Searching crystals of space group P-4m2 for a given shear modulus

Out of 12 crystals of space group P-4m2, we want the one with a shear modulus of 8 GPa, give or take 1 GPa. Each candidate gets its own PBEsol run in GPAW.

First, the formation energy of each candidate. These come from earlier calculations.

```
candidate,formation energy (eV/atom)
CsKCdSe2,-0.6269
In3AgP2Te2,-0.1990
HgZnTe2,-0.2742
GaAlAs2,-0.3679
AlInAs2,-0.3088
TiSnC2,0.3817
In3AgAs2Te2,-0.2048
Zn2TeS,-0.5542
In3AgSb2Te2,-0.1474
CuAgCl2,-0.4069
MgCdTe2,-0.5972
Mg2ZnCdTe4,-0.5902
```

Here is a useful trend. Among crystals of space group P-4m2, when the formation energy is higher, the shear modulus is mostly higher too. Earlier results show this. We follow it.

Let's begin with AlInAs2. We get 32 GPa.

That's above the target. We go for a lower formation energy: CsKCdSe2, with -0.6269 eV/atom. Result: 9 GPa.

That is within the tolerance of the target. So we have found it, after two runs.